Screening crystals that contain lead for a chosen shear modulus

Here 14 crystals that contain lead are screened for a shear modulus of 68 GPa, with a tolerance of 3 GPa, by calculating one candidate after the other with PBE in VASP.

The table below lists the mean nearest-neighbour distance for each candidate, taken from earlier calculations.

```
candidate,structure,mean nearest-neighbour distance (Å)
Pb5Te4Se,C2/m,3.20
Si3PbC4,P3m1,1.92
Ba2SnPbO6,P4/mmm,2.29
Ti2SnPbO6,P4mm,1.98
SnPb3Te4,P4/mmm,3.25
Ba2HfPbO6,Fm-3m,2.27
Si2PbC3,P3m1,1.94
RbPbBr3,cubic perovskite,3.24
Sc3PbC,Pm-3m,2.47
SrPbF4,R-3m,2.55
Cd3PbSe4,Pm-3m,2.93
FeRu2Pb,Heusler,2.73
PbF2,fluorite,2.60
YPbPSe,P4/mmm,2.96
```

The choice of candidates is guided by earlier results for crystals that contain lead, in which a larger mean nearest-neighbour distance has mostly gone together with a lower shear modulus.

SnPb3Te4 was calculated first and gives a shear modulus of 25 GPa. The value falls short, so the next choice is FeRu2Pb, whose mean nearest-neighbour distance of 2.73 Å is smaller. Its result is 69 GPa. That matches the target of 68 GPa, and the search ends after two runs.